To find which of 10 crystals of space group I-4 came to a maximum zone-centre phonon frequency without LO shift of 856.9 cm⁻¹, within 6.0 cm⁻¹, candidates were calculated singly in MACE with MACE-MPA-0+D3(BJ). Earlier calculations had given the mean nearest-neighbour distance for each candidate, listed in the table below.

| candidate | mean nearest-neighbour distance (Å) |
|---|---|
| Zr2SiPbO8 | 1.9189 |
| Zr2HfSnO8 | 2.0470 |
| Zn4SiGeO8 | 1.7868 |
| Mg2SiGeN4 | 1.8534 |
| ZrHfTiSiS8 | 2.2952 |
| BaCaTiSnO6 | 2.1088 |
| Ca2SiGeN4 | 1.9366 |
| Ba2SiGeN4 | 2.0287 |
| Sr2SiGeN4 | 1.9820 |
| Sc2TaNbO8 | 1.9495 |

In earlier results for crystals of space group I-4, those with a larger mean nearest-neighbour distance tended to have a lower maximum zone-centre phonon frequency without LO shift. Candidates were chosen with this in mind.

The calculation for Ba2SiGeN4, the starting candidate, gave 835.7 cm⁻¹. The value lay below the target, so Sc2TaNbO8, with a smaller mean nearest-neighbour distance (1.9495 Å), followed. It gave 776.9 cm⁻¹. The value for Sc2TaNbO8 ran against the rule of thumb. The mean nearest-neighbour distance was therefore not the only factor. A candidate with a smaller mean nearest-neighbour distance was needed because the result was too low. Zr2SiPbO8, with 1.9189 Å, gave 767.4 cm⁻¹. Contrary to the rule of thumb, Zr2SiPbO8 gave a value further from the target. The mean nearest-neighbour distance alone did not decide the outcome. To raise the value, Zn4SiGeO8 was calculated next, its mean nearest-neighbour distance being 1.7868 Å and thus smaller. The result was 855.7 cm⁻¹. The crystal therefore met the requirement, and the search stopped here.